The question addressed here is what share of Ga replaced by Al gives Ga4TeSeS2 (single layer) a film height of 4.876 Å, to within 0.005 Å. Each step is a calculation with r2SCAN, carried out in VASP 6.6.1. The available settings are limited to 0, 25, 50, 75 and 100 %.

Starting at 75 %, the value obtained is 4.909 Å. Too high so far. To establish the direction, a second point is taken at 50 %, which yields 4.885 Å. The change was in the right sense but insufficient, so 25 % is tried, with a result of 4.859 Å. The search ends without a match. The target of 4.876 Å lies between the results for 25 % and 50 %, which are neighbours among the available settings, yet both are outside the tolerance. 50 % comes closest with 4.885 Å. Interpolating linearly gives roughly 41 %.